### Screening films with (001) faces that contain silicon by ionisation energy

Which of 9 films with (001) faces that contain silicon has an ionisation energy of 4.9 eV, within 0.1 eV? We calculate the ionisation energy one candidate at a time with PBE in CP2K 2026.2. Before these calculations, PBEsol relaxes all crystal structures.

Earlier calculations provide the band gap of each candidate, listed below.

| candidate | crystal structure | film | band gap (eV) |
|---|---|---|---|
| ZrSiO4(001) | I4_1/a | 13.1 Å | 4.1 |
| Si(001) | diamond | 12.2 Å, H-capped | 1.2 |
| SiO2(001) | P4_32_12 | 5.3 Å | 3.3 |
| Al2SiO5(001) | Cmcm | 4.5 Å | 2.8 |
| SiGeO4(001) | C2 | 12.7 Å | 2.9 |
| Zr5Si5Se4O16(001) | – | 13 Å, Se at the surface | 0.4 |
| CaMgSi(001) | Pnma | 4.1 Å | 0.5 |
| TiSiO4(001) | P2/c | 4.5 Å | 1.4 |
| Zr5Si5S4O16(001) | – | 13 Å, S at the surface | 1.4 |

Earlier results for films with (001) faces that contain silicon show that those with a larger band gap mostly have a higher ionisation energy, and this guides the choice.

Our first calculation, for SiGeO4(001), yields an ionisation energy of 8.1 eV. We are above the target and move to a smaller band gap: CaMgSi(001), at 0.5 eV, yields 2.7 eV. To bring the value up, we take TiSiO4(001), a crystal with a larger band gap of 1.4 eV. The result is 5.9 eV. By linear estimate from the last two results, the target lies near a band gap of 1.1 eV. The closest remaining candidate, Si(001) at 1.2 eV, gives 5.0 eV. This is the crystal in question, and the search ends after four runs.